Calculations with SevenNet-l3i5 in SevenNet are used to identify which of 8 crystals that contain lead reaches an elastic constant C33 of 110 GPa, within 8 GPa, by taking the candidates one at a time. Earlier calculations give the formation energy of each candidate, and these values are listed in the table below.

```json
[
  {"candidate": "CaHf2PbO6", "structure": "P4/mmm", "formation energy (eV/atom)": -2.898},
  {"candidate": "PbGeO3", "structure": "R3c", "formation energy (eV/atom)": -1.307},
  {"candidate": "GePb2C", "structure": "R3m", "formation energy (eV/atom)": 0.976},
  {"candidate": "SnPbBi2O6", "structure": "R-3", "formation energy (eV/atom)": -1.276},
  {"candidate": "Ge3Pb", "structure": "P-4m2", "formation energy (eV/atom)": 0.147},
  {"candidate": "HgPbSe2", "structure": "P3m1", "formation energy (eV/atom)": -0.304},
  {"candidate": "TiSiPb2O6", "structure": "P4/mmm", "formation energy (eV/atom)": -2.068},
  {"candidate": "HgSnPb4Se6", "structure": "P-3m1", "formation energy (eV/atom)": -0.462}
]
```

For crystals that contain lead, earlier results suggest that the formation energy and the elastic constant C33 tend to move in opposite directions: a higher formation energy mostly comes with a lower elastic constant C33. This guides the choice of candidates.

The first candidate is HgSnPb4Se6, and its elastic constant C33 comes out as 67 GPa. Because the last value is too low, the next candidate should have a lower formation energy. SnPbBi2O6, at -1.276 eV/atom, is chosen and yields 97 GPa. A linear estimate from the last two results places the target at a formation energy of roughly -1.629 eV/atom. Among those left, PbGeO3, with -1.307 eV/atom, is nearest, and its result is 257 GPa. At this point the search comes to an end without finding the crystal it was after. Both the guiding rule and the earlier results indicate a formation energy between -1.307 eV/atom and -1.276 eV/atom, but among the candidates not yet tried there is none whose formation energy lies between these bounds. The closest of the computed values was that of SnPbBi2O6, namely 97 GPa.